Finding the pressure that gives ScInN2 (R-3m) the wanted lattice parameter c

For ScInN2 (R-3m), which pressure gives a lattice parameter c of 15.6075 Å within 0.0090 Å? Calculations with PBE in CP2K 2026.2 answer this. We can run at 0, 2, 4 and 6 GPa and at no other setting.

We begin at 0 GPa and get 15.7837 Å.

The last result was too high. The next step follows because pressure usually shortens the lattice parameters. It is 2 GPa, which gives 15.7215 Å.

A straight line through the last two runs reaches the target at about 5.7 GPa. The nearest available setting is 6 GPa. It gives 15.6055 Å.

The result is close enough to 15.6075 Å. The search ends here, after three runs.